# Screening crystals that contain sodium for a target volume per atom

To find which of 10 crystals that contain sodium has a volume per atom of 35.7 Å³ within 1.0 Å³, I calculated the volume per atom for one candidate at a time with PBE in VASP.

Here are the candidates with their mean atomic mass, which is known beforehand.

```
candidate	structure	mean atomic mass (u)
NaTi2B6	Fm-3m	20.4
NaPr	P1	82.0
Na2MgSb2O6	R-3	37.3
NaTaO	P-6m2	73.3
RbNaAs	P6_3mc	61.1
Ba2Na	I4_1/amd	99.2
NaCaI3	cubic perovskite	88.8
NaSc	Fd-3m	34.0
NaI2	P6_3/mmc	92.3
NaTi3Bi2	P6/mmm	97.4
```

Looking at earlier results for crystals that contain sodium, the ones with a higher mean atomic mass mostly show a larger volume per atom, so the mean atomic mass serves as a guide in the choice.

The first candidate is NaCaI3, and its volume per atom comes out at 46.4 Å³.

We are above the target, so I chose RbNaAs, which has a lower mean atomic mass (61.1 u). The calculation gives 32.4 Å³.

A straight line through the last two results puts the target at a mean atomic mass of about 67.6 u. Of the remaining candidates, NaTaO comes nearest (73.3 u), and it gives 19.5 Å³.

The result for NaTaO moved away from the target. The mean atomic mass is a guide here, not the whole story. We are below the target, so I chose NaPr, which has a higher mean atomic mass (82.0 u). The calculation gives 35.7 Å³.

So this crystal is the one, found after four runs.